## The strain along [001] under uniaxial stress that gives CaNi2P2 (I4/mmm) a chosen volume per atom

At which strain along [001] under uniaxial stress does the volume per atom of CaNi2P2 (I4/mmm) reach 14.34 Å³? A deviation of 0.02 Å³ is allowed. The runs use MACE-MPA-0 in MACE 0.3.16. The settings at which a calculation may be performed are restricted to 0, +1.2, +2.4 and +3.6 %.

The first result is 14.31 Å³. It comes from the run at 0 %.

So far the result was too low. It is known that stretching a crystal usually gives it more volume. That pointed to +1.2 % as the next setting. The run gave 14.39 Å³. The available settings cannot reach 14.34 Å³. The target lies between the results of the neighbours 0 % and +1.2 %. Each result is outside the tolerance. The nearer one belongs to 0 %: 14.31 Å³. On a straight line, the target would be reached at about +0.4 %.